## Search over share of S replaced by Bi for a chosen lattice parameter c of WMoSeS3 (P3m1)

Calculations with PBE+D3(BJ) in VASP were used to find at which share of S replaced by Bi the lattice parameter c of WMoSeS3 (P3m1) came to 12.7227 Å, within 0.0200 Å. Calculations could be carried out only at 0, 3.7, 8.33 and 16.67 %.

The search began at 16.67 %, where the calculation gave 12.7613 Å. The value from the first run was too high, and that run had already used a setting at the limit of the range. This left settings on one side only. The run with 3.7 % gave 12.4387 Å. With the target between the values found at 3.7 % and 16.67 %, a run at 8.33 %, within that range, followed and gave 12.7102 Å. This lay within the tolerance, and no further settings were tried. Interpolated between the runs, 12.7227 Å itself would have been obtained at about 10.37 %.